### Finding, among crystals that contain sulfur, a crystal that meets a required minimum direct gap

This section follows a search among 12 crystals that contain sulfur for a minimum direct gap of 1.68 eV, within 0.05 eV, in which the candidates are calculated one at a time with rVV10 in the unnamed code.

What is known in advance is the mean atomic mass of each candidate, set out below.

```
candidate,structure,mean atomic mass (u)
H10C14SNO,P2_1/c,9
PtSnS4,P-3m1,74
Sn4Se3S,Pm,93
GeS2,Ibam,46
SiPS3,Pc,31
ZnPbS2,P3m1,84
BiSbS3,C2/m,85
H5C5SN3,P-1,10
H2C4SN,P2_1/c,12
SnSeS,Cm,77
FePS3,C2/m,37
Ge2Sn2Se3S,Pm,81
```

Earlier results for crystals that contain sulfur show that those with a higher mean atomic mass mostly have a smaller minimum direct gap. This guides the choice among the candidates.

1. A first calculation, for SnSeS, gives 0.72 eV.
2. As the last result is too low, we move to SiPS3, whose mean atomic mass is lower at 31 u, and obtain 1.67 eV.

With this value inside the tolerance, the crystal in question has been found.